At which strain along [001] under uniaxial stress does the maximum atomic spin moment of MnFe3 (C2/m) reach 1.88 μB within 0.01 μB? Determined by calculations with PBE in GPAW. Calculations can be run at 0, +1.5, +3 and +4.5 % and at no other settings.

Starting at 0 %, the result is 1.78 μB.

With the value from the extreme setting too low, the search moves inward to +3 %, which gives 1.88 μB.

The search is complete after two runs, as this result lies within tolerance.